Using MACE-MPA-0 in MACE 0.3.16, we calculate the formation energy of 10 crystals of space group P-4m2 that contain arsenic one at a time until one reaches -0.420 eV/atom, within 0.010 eV/atom. Earlier calculations provide the volume per atom for all of the candidates, summarised in the table that follows.

```
candidate    volume per atom (Å³)
GaAlAs2                      23.6
AlInSbAs                     29.4
Na2MnCoAs2                   18.6
Ga2BiAs                      28.2
Al4Bi2SbAs                   29.7
Ga3CuAs2Se2                  23.3
In4SbAsP2                    29.6
Ga3AuAs2Se2                  24.8
In2SbAs                      32.8
La2CuAgAs4                   21.9
```

Earlier results give a useful pointer here: among crystals of space group P-4m2 that contain arsenic, those with a larger volume per atom tend, in most cases, to have a higher formation energy as well.

The search starts with AlInSbAs, whose formation energy is found to be -0.217 eV/atom.

Being above the target, this result leads us to Ga3AuAs2Se2, which has a smaller volume per atom of 24.8 Å³. The calculation returns -0.335 eV/atom.

Fitting a straight line to the last two results places the target at a volume per atom of about 21.5 Å³. Among those left, La2CuAgAs4 with 21.9 Å³ comes closest, and the calculation returns -0.833 eV/atom.

A straight line through the last two results puts the target at a volume per atom of about 24.3 Å³. Among the remaining candidates, GaAlAs2 comes nearest, at 23.6 Å³, and it gives -0.421 eV/atom.

The search thus ends with this crystal, which matches the target of -0.420 eV/atom within the tolerance. In total it took four runs.